This exercise looks for a band gap of 5.58 eV, within 0.10 eV, among 11 crystals of space group Pm. Candidates are run one after the other with HSE06 in VASP. These calculations start from structures relaxed with PBEsol.

Each candidate's mean atomic mass is already available. The table lists it.

| candidate | mean atomic mass (u) |
|---|---|
| AlIn3S4 | 62.46 |
| Ga3BP2N2 | 38.74 |
| Ga5Sb2AsP2 | 72.90 |
| Mg2Cd3Hg3O8 | 69.73 |
| AlGaIn2Sb4 | 101.67 |
| LaYH2O4 | 36.73 |
| AlGa3Sb4 | 90.40 |
| CaZrTiPbO6 | 48.24 |
| Hf3Si3N8 | 52.27 |
| ZrGeSn2O8 | 44.11 |
| NaLiLa2Sn4O12 | 48.73 |

Earlier results for crystals of space group Pm show that those with a higher mean atomic mass mostly have a smaller band gap. This guides the choice of the next candidate.

1. We start with AlIn3S4 and obtain a band gap of 2.07 eV.
2. The result falls short of the target. We pick a crystal with a lower mean atomic mass, LaYH2O4 at 36.73 u, and obtain 5.52 eV.

This crystal is the one that was looked for, and the search ends.